### Screening crystals that contain arsenic by minimum direct gap

The task is to find, among 13 crystals that contain arsenic, a crystal with a minimum direct gap of 0.29 eV, to within 0.06 eV. Each candidate is calculated separately with r2SCAN in VASP. The crystal structures were relaxed beforehand with LDA, a different method from the one used for these values. The mean atomic mass is already known for every candidate. It is listed below.

```
candidate	structure	mean atomic mass (u)
In3As2P	Imm2	88
NiAs2	C2/c	70
AlGaSbAs	P3m1	73
AlGa4As5	Cm	68
Ba3Sn2As4	P2_1/c	105
SrAgAs	P6_3/mmc	90
Pb3AsPO8	R3m	66
Ga3AsP2	P3m1	58
CsCd4As3	P4/mmm	101
GaIn2AsP2	Imm2	73
GaIn2As3	Imm2	87
InAs	zinc blende	95
GaAlAs2	P3m1	62
```

Among crystals that contain arsenic, a higher mean atomic mass has mostly gone with a smaller minimum direct gap in earlier results. This helps us decide which candidate to try.

The search opens with GaIn2AsP2, whose minimum direct gap turns out to be 1.19 eV.

We are above the target, so the next crystal should have a higher mean atomic mass. In3As2P fits, with 88 u, and gives 0.63 eV.

A straight line through the last two results puts the target at a mean atomic mass of about 97 u. Of the crystals left, InAs comes nearest, with 95 u. It gives 0.30 eV.

This crystal meets the target of 0.29 eV. The search took three runs.